# Finding the share of Se replaced by Te at which Ge4Se3S (Pm) reaches a target band gap

At which share of Se replaced by Te the band gap of Ge4Se3S (Pm) comes to 0.69 eV, within 0.01 eV, is settled here by calculations with rVV10 in VASP 6.6.1. Only the settings 0, 33.3, 66.7 and 100 % were available for the runs.

First, 33.3 % is tried, giving 0.71 eV. The value is too high. Which way to move is not yet known from one run, so 66.7 % is tried next and gives 0.69 eV. Since this result is close enough to the target of 0.69 eV, the search ends.